The aim here is to find the biaxial strain in the (0001) plane at which Re2Mo2SeS7 (P3m1) has a mean nearest-neighbour distance of 2.4231 Å, give or take 0.0009 Å. Each run uses PBE+D3(BJ) in GPAW. For this, the options are 0, +1.5, +3 and +4.5 %, with nothing outside that list.

First up is +3 %, giving 2.4160 Å. +4.5 % comes next, because the value is too low and stretching a crystal usually moves its atoms apart. This run gives 2.4231 Å. That is within tolerance of the target, so the search stops here after two runs.